### SbSI (Pnma): choice of biaxial strain in the (001) plane for a target density

Question: which biaxial strain in the (001) plane brings the density of SbSI (Pnma) to 5.222 g/cm³, within 0.009 g/cm³? Method: MACE-MPA-0+D3(BJ) in MACE 0.3.16. Calculations can be run at -1, 0, +1 and +2 % and at no other settings.

The search starts at +1 %. The result there is 5.163 g/cm³. So far the result is too low. Since stretching a crystal usually lowers its density, the search moves to 0 %. The value there is 5.223 g/cm³.

This lies close enough to the target of 5.222 g/cm³. The search stops after two runs. Interpolation between the runs puts an exact value of 5.222 g/cm³ at about +0.02 %.